We wanted to find the pressure at which Zr2SiC (Pmmn) had a lattice parameter a of 3.286 Å, give or take 0.001 Å. For that we ran PBE in GPAW 26.7.0. Only the settings 0, 1.5, 3 and 4.5 GPa are admissible for the calculations.

Our first try was at 0 GPa, which came out at 3.304 Å.

Since pressure usually shortens the lattice parameters, and our value was too high, we went to 1.5 GPa next. It came out at 3.295 Å.

We drew a straight line through the last two points, which hit the target near 3.0 GPa. We ran at 3 GPa, the closest setting we had, and got 3.286 Å.

So we had hit the target within the tolerance and stopped.